### Picking out one of the crystals that contain iodine by its Debye temperature

The goal is a Debye temperature of 169 K, with a tolerance of 4 K, among 11 crystals that contain iodine. We work through them one by one with PBEsol calculations in CP2K.

So before starting, here is the volume per atom of each candidate, as found in earlier calculations.

```
candidate         structure  volume per atom (Å³)
CsLiI2                P-3m1                 39.23
CsKIBr                 P4mm                 47.50
K3IBr2                P-6m2                 38.25
Hg2As3I                C2/c                 26.96
K4ICl3                Pm-3m                 34.77
CuI             zinc blende                 26.70
In3IBr2               P-6m2                 35.88
K4I3Cl                Pm-3m                 41.11
Tl3IBr2               P-6m2                 37.23
CsPbI3     cubic perovskite                 50.27
RbIO3                   R3m                 18.08
```

The choice is guided by earlier results for crystals that contain iodine, in which a larger volume per atom mostly came with a lower Debye temperature.

Let's begin with In3IBr2. Its Debye temperature is 97 K. Since that's too low, we look for a smaller volume per atom. For CuI the volume per atom is 26.70 Å³, and the result is 191 K. Using a straight line through the two latest results, we'd want a volume per atom of about 28.85 Å³. Among those left, Hg2As3I is nearest at 26.96 Å³, and its result is 170 K. That meets the target: Hg2As3I gives 170 K, after three runs in total.